## Finding the biaxial strain in the (001) plane at which CoCuSi2 (Pmc2_1) reaches a chosen mean nearest-neighbour distance

The aim here is to find the biaxial strain in the (001) plane at which the mean nearest-neighbour distance of CoCuSi2 (Pmc2_1) reaches 2.282 Å, within 0.001 Å. This is done with calculations using PBEsol in VASP. Calculations can only be carried out at the following settings: -1, 0, +1 and +2 %.

A first run is made at 0 %, and it gives 2.278 Å.

The current result is too low. From physics it is known that stretching a crystal usually moves its atoms apart. Following this, the next run used +2 % and gave 2.287 Å.

Drawing a straight line through the last two results puts the target at about +0.9 %. The closest available setting is +1 %, and there the value is 2.282 Å.

This meets the target of 2.282 Å within the tolerance, and the search ends.